### Selection of a crystal with a given minimum direct gap from crystals that contain oxygen

The question is which of 11 crystals that contain oxygen has a minimum direct gap equal to 3.67 eV to within 0.10 eV. Candidates are calculated one after another with PBE, using CP2K.

Earlier calculations give the following values of mean nearest-neighbour distance for the candidates.

| candidate | structure | mean nearest-neighbour distance (Å) |
|---|---|---|
| Li2Nb2PbO7 | I4/mmm | 2.0601 |
| Al2SnO5 | Pnma | 1.8198 |
| ZrTi3O8 | C222 | 1.9572 |
| GaBSO2 | Ima2 | 1.6914 |
| LaScB2O6 | R-3 | 1.5739 |
| WSnO5 | Pmn2_1 | 1.8960 |
| K2TaNbO6 | P4mm | 2.1103 |
| ZnAlInO4 | R3m | 1.9702 |
| Sr3ZrTi2O9 | P4/mmm | 2.1490 |
| ScNbSn2O6 | P4/mmm | 2.1529 |
| HfSiO4 | I4_1/a | 1.7435 |

Selection rule, valid for crystals that contain oxygen: a larger mean nearest-neighbour distance mostly indicates a smaller minimum direct gap, according to earlier results.

Candidate 1: WSnO5. Calculated minimum direct gap: 1.48 eV. Since the value falls short of the target, the search moves to a smaller mean nearest-neighbour distance. LaScB2O6, at 1.5739 Å, gives 4.62 eV. Assuming a linear relation between the last two points gives 1.6714 Å. The remaining candidate closest to this in mean nearest-neighbour distance is GaBSO2 (1.6914 Å). Its value is 1.72 eV. Search terminated without result. From the results so far and the search rule, the sought crystal should have a mean nearest-neighbour distance between 1.5739 Å and 1.6914 Å. None of the untried candidates falls in this interval. Closest value obtained: 4.62 eV, for LaScB2O6.